I wanted to find which of 9 crystals of space group I-4 has a minimum direct gap of 0.9 eV, within 0.1 eV, calculating the minimum direct gap for one candidate at a time with r2SCAN in the unnamed code.

Earlier calculations provide the formation energy for all candidates. I list them here.

```
candidate   formation energy (eV/atom)
Al5Sb4As                       −0.3313
ZnSiPbSe4                      −0.5250
ZnAg2GeTe4                     −0.2207
Li2CdSiTe4                     −0.6387
BeAg2SnS4                      −0.5655
Li2CdSiS4                      −1.1503
LiIn2AgS4                      −0.8745
Li2CdSiSe4                     −0.9671
MgCdSn2P4                      −0.2984
```

Among crystals of space group I-4, earlier results indicate that a higher formation energy usually comes with a smaller minimum direct gap. This tells me which candidate to try. Starting candidate: Li2CdSiSe4, result 3.0 eV. The result is above the target. Next came Al5Sb4As, with a higher formation energy of −0.3313 eV/atom, which gave 2.0 eV. To bring the value down, I picked ZnAg2GeTe4, with a higher formation energy (−0.2207 eV/atom), and got 0.4 eV. The two latest results, joined by a straight line, point to a formation energy of roughly −0.2553 eV/atom. I chose MgCdSn2P4, whose formation energy of −0.2984 eV/atom is closest, and got 1.3 eV. The search closes without a match. Judging by the guiding rule and what I have computed so far, the formation energy of the wanted crystal should be between −0.2984 eV/atom and −0.2207 eV/atom. Among the candidates I have not yet tried, none lies in this window. The nearest value I obtained was MgCdSn2P4's, at 1.3 eV.